The task: among 13 crystals that contain zirconium, find one with a formation energy of -0.77 eV/atom, give or take 0.10 eV/atom. Each candidate is calculated separately with r2SCAN, using the unnamed code.

Earlier calculations give the mean nearest-neighbour distance for each candidate, as listed here.

```
candidate  structure  mean nearest-neighbour distance (Å)
ZrHfO4          Pmmn                                2.066
ZrTaSi        P4/nmm                                2.744
ErZrC2          R-3m                                2.392
Zr2CN         P4/mmm                                2.324
ZrTiO4         I-4m2                                1.983
ZrNb3N4       I4/mmm                                2.220
ZrNbSi2         Immm                                2.648
ZrTi2VSi4       Pmm2                                2.558
ZrTiPb2O6      Fm-3m                                2.152
Zr2NbO6         Immm                                2.174
ZrH2          I4/mmm                                2.080
ZrWSi2Ge2       Amm2                                2.733
ZrTi2VN4        C2/m                                2.088
```

To choose the next candidate, we use a trend from earlier results for crystals that contain zirconium: where the mean nearest-neighbour distance is larger, the formation energy is mostly higher too.

We start with ZrWSi2Ge2, which gives -0.15 eV/atom.

Too high a result points to a smaller mean nearest-neighbour distance, and ZrNbSi2, at 2.648 Å, is calculated next, yielding -0.45 eV/atom.

Drawing a straight line through the last two points, we expect the target near a mean nearest-neighbour distance of 2.557 Å. The closest candidate left is ZrTi2VSi4, at 2.558 Å. Its result is -0.46 eV/atom.

That's above the target. Next is ErZrC2, whose mean nearest-neighbour distance is smaller at 2.392 Å, and it gives -0.74 eV/atom.

That matches the target of -0.77 eV/atom, so the search ends with this crystal.